## Which of the crystals of space group R-3m that contain carbon has the wanted minimum direct gap

Among 11 crystals of space group R-3m that contain carbon, we look for a minimum direct gap of 2.008 eV, within 0.100 eV. Calculations with PBE in VASP handle one candidate at a time.

Earlier calculations already give the mean nearest-neighbour distance of each candidate. The table below lists them.

\begin{tabular}{lr}
\hline
candidate & mean nearest-neighbour distance (Å) \\
\hline
B4C3 & 1.62 \\
SiCO4 & 1.43 \\
Al2Ga2C3 & 1.99 \\
Ga4C3 & 2.03 \\
Al4C3 & 1.97 \\
SrCN2 & 1.59 \\
MgCN2 & 1.48 \\
CaCN2 & 1.55 \\
SiC & 1.76 \\
BaMgC2O6 & 1.54 \\
K2CaC2O6 & 1.68 \\
\hline
\end{tabular}

In earlier results for crystals of space group R-3m that contain carbon, those with a larger mean nearest-neighbour distance mostly had a smaller minimum direct gap. This rule shapes which candidate comes next.

First up is CaCN2, with a result of 4.362 eV. That is too high, so the next candidate should have a larger mean nearest-neighbour distance. The choice is Al4C3, whose mean nearest-neighbour distance is 1.97 Å. It gives 2.000 eV. It lies within the tolerance, so this is the crystal that was sought. The search took two runs.